Using UPET with PET-OMat-S+D3(BJ), I determine at which pressure the lattice parameter a of MgZn3Cd2O6 (Cm) is 12.318 Å, to within 0.010 Å. I can run the calculations only at the following settings: 0, 5, 10 and 15 GPa.

At 0 GPa, the first calculation yields 12.445 Å. The result so far is too high. Since pressure usually shortens the lattice parameters, I move to 10 GPa, which gives 12.237 Å. A straight line through the last two runs reaches the target at about 6.1 GPa. The nearest available setting is 5 GPa, which gives 12.317 Å. This meets the target of 12.318 Å: at 5 GPa, the value is 12.317 Å. The search took three runs.